## Share of In replaced by Ga as a control on the lattice parameter c of InSe (C2/m)

At which share of In replaced by Ga would the lattice parameter c of InSe (C2/m) come to 5.5441 Å, within 0.0400 Å? We answered this with PBE+D3(BJ) runs in GPAW. Only the settings 0, 25, 50, 75 and 100 % were accessible to the calculations.

The search began at 25 %, with a result of 6.1120 Å. The value was above the target, and the direction was not yet known, so we tried 75 % next. This gave 5.7584 Å. The change was in the right direction but too small, so we went on to 100 %, which gave 5.5242 Å. The value was within the tolerance, which ended the search. By interpolation, the setting for exactly 5.5441 Å was about 97.9 %.